### Biaxial strain in the (110) plane as a control on the volume per atom of LiVMnF6 (P4_2nm)

Which biaxial strain in the (110) plane gives LiVMnF6 (P4_2nm) a volume per atom of 11.420 Å³, within 0.020 Å³, is the question here, and calculations with r2SCAN in VASP settle it. We restrict the runs to -2.25, -1.5, -0.75 and 0 %, and no intermediate settings are computed.

We begin at 0 % and obtain 11.458 Å³. The value so far is too high. Since stretching a crystal usually gives it more volume, the search moves to -1.5 %, which gives 11.216 Å³. The results at -1.5 % and 0 % fall on either side of the target. A run at -0.75 %, in between, gives 11.349 Å³. Between the adjacent settings -0.75 % and 0 %, the result passes through 11.420 Å³, but neither setting comes within the tolerance. Of the two, 0 % lies closer, giving 11.458 Å³. Interpolating linearly, the target corresponds to roughly -0.26 %.